A series of PBE+D3(BJ) calculations in the unnamed plane-wave code was undertaken to establish the pressure at which the density of ZrS2 (CdI2 type) lies within 0.04 g/cm³ of 3.79 g/cm³. Only the settings -1, 0, 0.3, 0.7, 1.5, 3, 5, 7.5 and 10 GPa are open to calculation in the present work.

The initial run was made at 0 GPa and produced 3.94 g/cm³. Because pressure raises the density, a value that is too high indicates which side of the range to pursue. The run at −1 GPa was chosen on that basis and yields 3.80 g/cm³. This value agrees with the target of 3.79 g/cm³ within the tolerance, and the search ends here.